## Reaching a set minimum direct gap in AlN (wurtzite) by adjusting the biaxial strain in the (10-10) plane

This section searches for the biaxial strain in the (10-10) plane at which AlN (wurtzite) has a minimum direct gap of 4.083 eV, within 0.007 eV. The runs use PBEsol in GPAW. At present, the runs are limited to -0.5, 0, +0.5 and +1 %.

The first run, at -0.5 %, gives 4.098 eV.
A first run at the edge of the range gave a value that was too high. Because settings remain on one side only, 0 % is tried next. It gives 4.063 eV.
No setting meets the tolerance. The target of 4.083 eV lies between the results for -0.5 % and 0 %, which are neighbouring settings, but neither is close enough. The closer one is -0.5 %, with 4.098 eV. A straight line between the two results reaches the target at about -0.29 %.